Suppose we need the band gap of YSc4N5 (I4/m) to be 1.699 eV, to within 0.030 eV. At which thickness of a film with (100) faces does that happen? Calculations with HSE06 in VASP can tell us. Before these calculations, the crystal structures had been relaxed with r2SCAN. Before you choose, check which settings are available. The calculations exist only for 3.6, 7.2, 10.8 and 14.4 Å.

At 3.6 Å, the first run comes out at 1.895 eV. With the first run at the end of the range and its value too high, the settings on one side are all that is left. The run with 10.8 Å gives 1.324 eV. The target lies between the results at 3.6 Å and 10.8 Å, so the next run is at 7.2 Å, between the two. It gives 1.701 eV. This result is close enough to the target of 1.699 eV, and the search stops here after three runs.